Tuning the volume per atom of Si2Ge3Sn (Imm2) by strain along [001] under uniaxial stress

For Si2Ge3Sn (Imm2), the volume per atom should reach 23.409 Å³, give or take 0.010 Å³. The setting varied is the strain along [001] under uniaxial stress, and each run uses PBEsol in GPAW. Runs are available only at the following settings: -1, -0.5, 0, +0.5 and +1 %.

At 0 %, the starting point, the result is 23.502 Å³. Going to −0.5 % is the natural next step, because the value is too high and stretching a crystal usually gives it more volume. The run at −0.5 % gives 23.453 Å³. A straight line through the last two runs reaches the target at about −0.95 %. The nearest available setting is −1 %, which gives 23.405 Å³. That is within the tolerance of the target, so the search ends after three runs in total.

Each run described above appears in the table below, in the order in which it was carried out.

| strain (%) | volume per atom (Å³) |
|---|---|
| 0 | 23.502 |
| −0.5 | 23.453 |
| −1 | 23.405 |